PET-OMat-S calculations in UPET 0.3.1, one candidate at a time, seek a bulk modulus of 101 GPa (within 4 GPa) among 9 crystals that contain gallium. For each candidate, the volume per atom from earlier calculations is as follows.

```
candidate           volume per atom (Å³)
MnCr3GaSn (P4mm)                   13.29
Ga2Ni6P (P-62m)                    11.74
Sc3GaC (Pm-3m)                     18.03
Al5GaP5N (Cm)                      18.86
Mn4GaCo2Si (P-4m2)                 11.51
Ga2BSbAs2 (P3m1)                   21.95
LiGaS2 (I-42d)                     20.46
GaIn2As2N (Cm)                     22.42
Al3Ga2InAsP5 (Cm)                  22.18
```

In earlier results for crystals that contain gallium, the bulk modulus is mostly lower where the volume per atom is larger. Candidates are chosen accordingly.

1. The search starts with MnCr3GaSn, whose bulk modulus comes out as 151 GPa.
2. The result is too high, so Sc3GaC follows, with a larger volume per atom of 18.03 Å³. It yields 98 GPa.

The value falls inside the tolerance, so the search stops with this crystal.